Calculations in MACE 0.3.16 with MACE-MPA-0 are used here. They should find the share of Y replaced by Lu at which Y2O3 (P-3m1) reaches a mean nearest-neighbour distance of 2.216 Å, within 0.002 Å. Only a limited set of settings is available. It consists of 0, 25, 50, 75 and 100 %.

At 50 %, the first run gives 2.230 Å. Too high, then. With one run, the direction is not yet clear. We try 25 % next and get 2.257 Å. That step went the wrong way. So 75 %, on the other side, comes next. It gives 2.220 Å. The change helped, but the target is not reached yet. Next is 100 %, further along. It gives 2.216 Å. That is close enough to 2.216 Å. The search stops after four runs.